We determine the biaxial strain in the (100) plane at which the in-plane stress of MgZnHg3Te5 (Imm2) reaches 0.7 GPa, within 0.1 GPa, using PET-OMAD-S calculations in UPET. Calculations are available only at -1.5, -0.75, +0.75 and +1.5 %.

The first run, at −1.5 %, gives −0.9 GPa. The value so far is too low. Since more stretching needs more tensile stress, the next run used −0.75 %, which gave −0.5 GPa. A straight line through the two most recent points meets the target near +1.50 %. The run at +1.5 %, the nearest possible setting, yields 1.0 GPa. The linear estimate from the last two runs places the target near +1.05 %. We run at +0.75 %, the closest available setting, and obtain 0.5 GPa. Between +0.75 % and +1.5 %, two adjacent settings, the result passes through 0.7 GPa without either run falling within the tolerance. The search thus ends without a match. The nearest result, 0.5 GPa, belongs to +0.75 %, and interpolation places the target at about +1.05 %.

The runs described above are listed below in the order in which they were made.

```
strain (%)  in-plane stress (GPa)
−1.5                         −0.9
−0.75                        −0.5
1.5                           1.0
0.75                          0.5
```